Adjusting the pressure to obtain the required density of states near the Fermi level in Hf2CoNi2Si4 (Imm2)

For Hf2CoNi2Si4 (Imm2), the pressure is sought at which the density of states near the Fermi level equals 0.657 states/eV per atom within 0.004 states/eV per atom. The search uses PBE as implemented in SIESTA. Runs may be carried out at 0, 2.5, 5 and 10 GPa, and at no other settings.

Run one is made at 0 GPa and gives 0.670 states/eV per atom.

The first run was made at one end of the range of settings, and its value came out too high. Only settings on one side of it therefore remain, so 2.5 GPa was run next, giving 0.658 states/eV per atom. This falls within tolerance, so the search is complete after two runs.